Adjusting share of Ta replaced by Fe to reach a target lattice parameter a for Ta (bcc)

I want the share of Ta replaced by Fe that brings the lattice parameter a of Ta (bcc) to 3.19 Å, within 0.02 Å, and I find it through PBE calculations in VASP. Runs are possible at 0, 25, 50, 75 and 100 %, and at no settings outside this list.

At 100 %, the first calculation yields 2.83 Å. Run one was made at the extreme setting and fell short of the target. With the remaining settings all on one side, 50 % came next. Its result was 3.06 Å. A straight line through the last two runs reaches the target at about 22 %. The nearest available setting is 25 %, which gives 3.19 Å. At 25 %, the result is 3.19 Å, which meets the target. The search took three runs.